### Tuning the formation energy of Si7Ge4Sn (Cm) by share of Ge replaced by C

Using VASP with PBEsol, we searched for the share of Ge replaced by C that brought the formation energy of Si7Ge4Sn (Cm) to 0.233 eV/atom, within a tolerance of 0.006 eV/atom. Only the settings 0, 25, 50, 75 and 100 % were available for the calculations.

The first run, at 100 %, gave 0.343 eV/atom. With the first result too high at an end of the available range, all remaining candidates lay on a single side. 75 % was tried next and gave 0.274 eV/atom. A straight line through the last two runs reached the target at about 60 %. The nearest available setting, 50 %, gave 0.246 eV/atom.

The previous step moved toward the target without reaching it. A run further along, at 0 %, yielded 0.064 eV/atom. Since the target fell between the values obtained at 0 % and 50 %, an intermediate run at 25 % followed and yielded 0.214 eV/atom. The search ended without a match. The neighbouring settings 25 % and 50 % bracketed the target of 0.233 eV/atom, yet both results were outside the tolerance. 50 % came closest, at 0.246 eV/atom, and a straight line between the two results reached the target at roughly 40 %.